**Finding a crystal with a given formation energy among crystals that contain lanthanum**

Using PBEsol in the unnamed plane-wave code, we look through 13 crystals that contain lanthanum one by one for a formation energy of -0.928 eV/atom, within 0.100 eV/atom.

From previous calculations, the mean nearest-neighbour distance of each candidate is as follows.

| candidate | mean nearest-neighbour distance (Å) |
|---|---|
| LaTaO4 (I-4m2) | 2.033 |
| La6MgIn (P4/mmm) | 3.513 |
| La2BiTe (I4_1/amd) | 3.238 |
| La2CdPd2 (P4/mbm) | 2.902 |
| La3NbO7 (Pnma) | 2.147 |
| LaAuSi (P6_3mc) | 2.741 |
| La2GaFeO6 (P4/mmm) | 2.064 |
| La2Ag17 (R-3m) | 2.809 |
| La2Pd2Bi (P4/mbm) | 2.912 |
| La2InSi (Amm2) | 2.960 |
| LaS2 (P4/nmm) | 2.882 |
| Ca3La3Pb2 (R-3m) | 3.490 |
| La2TiAlSe6 (P4/mmm) | 2.634 |

Previous results for crystals that contain lanthanum point to a trend: a larger mean nearest-neighbour distance mostly comes with a higher formation energy. The search follows this trend. Starting with LaTaO4, the result is -3.155 eV/atom. The value falls short of the target, which points to a larger mean nearest-neighbour distance. The next candidate is La2InSi, with 2.960 Å, giving -0.591 eV/atom. From a straight line through the last two results, the mean nearest-neighbour distance we want is about 2.838 Å. The nearest remaining candidate is La2Ag17 (2.809 Å), giving -0.092 eV/atom. The result for La2Ag17 has moved away from the target, against the rule of thumb, so the mean nearest-neighbour distance is clearly not all that counts. The search continues. Since the value is too high, a crystal with a smaller mean nearest-neighbour distance comes next. That is La2TiAlSe6, at 2.634 Å, and it yields -1.234 eV/atom. The last two results, taken on a straight line, reach the target at a mean nearest-neighbour distance of approximately 2.681 Å. The candidate closest to this value is LaAuSi (2.741 Å), for which the result is -0.879 eV/atom. This crystal is the one sought, which ends the search after five runs.